Calculations with r2SCAN, performed in VASP 6.6.1, are used to find the strain along a shortest lattice vector under uniaxial stress at which BiSbI6 (single layer) has an electron affinity of 4.03 eV, allowing a deviation of 0.01 eV. The crystal structures were relaxed beforehand with a different method, PBE. Calculations are available only at the settings -2, -1, 0, +1 and +2 %.

The search begins at 0 %, where the result is 3.99 eV.
Since the result is too low and its dependence on the setting is not yet known, a second calculation is made at −2 %, giving 3.96 eV.
From the last two runs, a linear estimate puts the target at roughly +2.7 %. At +2 %, the nearest setting available, the result is 4.04 eV.
This is close enough to the target of 4.03 eV, and the search stops.